We want to find the strain along [010] under uniaxial stress at which FePI (Pmn2_1) has a band gap of 0.26 eV, to within 0.01 eV, using PBE calculations in FLEUR. All structures were first relaxed with PBEsol and then used as they were. Calculations are available only at the following settings: -2, -1, 0, +1 and +2 %.

We begin at 0 % and obtain 0.35 eV.

Since the result is too high and one point says nothing about the trend, we add a run at -1 %. It gives 0.39 eV.

Drawing a straight line through the two most recent results, the target lies at roughly +2.2 %. At the nearest setting, +2 %, the result is 0.25 eV.

Since this agrees with 0.26 eV within the tolerance, the search is complete after three runs.

For reference, all of the runs discussed so far are collected in the following table in the order in which they were made.

| strain (%) | band gap (eV) |
|---|---|
| 0 | 0.35 |
| -1 | 0.39 |
| 2 | 0.25 |